For W2Pb6Br3ClO10 (Amm2), the volume per atom should be 20.16 Å³, within 0.02 Å³. Which strain along [001] under uniaxial stress gives this? PBE calculations in VASP are used to find out. Runs are possible only at -1, 0, +1 and +2 %.

The calculation at 0 % comes first. It gives 20.07 Å³.

The result is too low. Recall that stretching a crystal usually gives it more volume. We therefore try +1 % and get 20.17 Å³.

This meets the target 20.16 Å³. No further runs are needed.

By interpolation, the exact value of 20.16 Å³ lies at about +0.90 %.